The task is to find out at which strain along [001] under uniaxial stress the uniaxial stress of SrAl4 (I4/mmm) equals -3.496 GPa, within 0.300 GPa, using calculations with PBE in VASP. We can only run the calculations at the following settings: -3, -1.5, +1.5 and +3 %. Values in between are not available.

The calculation at +3 % comes first and gives 2.868 GPa.

Our result is too high, so we need to move the setting. We know that more stretching needs more tensile stress. That points us to -1.5 %, which gives -1.643 GPa.

The linear estimate from the last two runs is about -3.3 %. The closest setting we can use is -3 %, which gives -3.308 GPa.

Good, that lies within the tolerance of the target value. The search ends here.